**Finding the biaxial strain in its plane that gives WS2 (single layer) a chosen electron affinity**

Here the task is to find the biaxial strain in its plane that brings the electron affinity of WS2 (single layer) to 4.154 eV, with a tolerance of 0.020 eV. The runs are done with PBE in CP2K 2026.2. Keep in mind that the only settings I am able to compute are -0.75, 0, +0.75 and +1.5 %.

I begin at 0 %, which gives 3.892 eV. Too low, then. I do not yet know which way to move, so I try -0.75 %, which gives 3.752 eV.

From a straight line through the two latest points I estimate about +1.40 %. So I run at +1.5 %, the nearest setting available, and find 4.159 eV. That is within the tolerance, so I stop here.